Which biaxial strain in the (0001) plane gives AlGaInN3 (P3m1) the minimum direct gap I want

I wanted the biaxial strain in the (0001) plane at which AlGaInN3 (P3m1) has a minimum direct gap of 0.69 eV, to within 0.01 eV. To find it, I ran PBE in GPAW 26.7.0. I used structures that had already been relaxed with PBEsol. I have 0, +0.75, +1.5 and +2.25 % to choose from when setting up runs, and nothing in between.

Starting at +0.75 %, I get 0.61 eV.
The value is below the target. To see which direction raises it, I ran +2.25 % next and got 0.69 eV.
This lies within the tolerance, which ends the search after two runs.